Searching crystals that contain niobium for a target density of states near the Fermi level

Among 14 crystals that contain niobium, the aim is to find a crystal with a density of states near the Fermi level of 0.619 states/eV per atom, within 0.020 states/eV per atom. The calculations use LDA in VASP and treat one candidate at a time.

The following table lists the volume per atom of each candidate, taken from earlier calculations.

| candidate | volume per atom (Å³) |
|---|---|
| TaNb3C2N2 (Cm) | 12.4 |
| NbNiGe (P6_3mc) | 14.0 |
| Ta2NbGe6 (C222) | 15.5 |
| Nb2W3C2N3 (Pm) | 10.3 |
| Nb2S5 (Cmmm) | 23.4 |
| Sr2TiNbO6 (P4/mmm) | 12.1 |
| NbSiC2 (P3m1) | 12.0 |
| TaNbN2 (P4/mmm) | 10.3 |
| NbB (Cmcm) | 11.1 |
| Nb5WMo4 (P4/mmm) | 16.1 |
| TaNbO4 (Cmmm) | 11.6 |
| Hf2Nb2C3N (R3m) | 11.2 |
| TaNb (Cmmm) | 17.2 |
| NbW3 (P4/mmm) | 15.8 |

In earlier results for crystals that contain niobium, a higher density of states near the Fermi level is mostly found together with a larger volume per atom. This helps in picking the next candidate.

The first candidate is Ta2NbGe6, and its density of states near the Fermi level comes out as 0.378 states/eV per atom. With the value too low, a candidate with a larger volume per atom follows. TaNb, whose volume per atom is 17.2 Å³, gives 1.359 states/eV per atom. According to a straight line through the last two results, a volume per atom of about 15.9 Å³ should meet the target. The closest of the remaining crystals is NbW3, with 15.8 Å³, which gives 0.376 states/eV per atom. A straight line through the last two results puts the target at a volume per atom of about 16.1 Å³. Of the candidates left, Nb5WMo4 comes nearest (16.1 Å³), and it gives 0.630 states/eV per atom. This matches the target of 0.619 states/eV per atom, so the search stops with this crystal.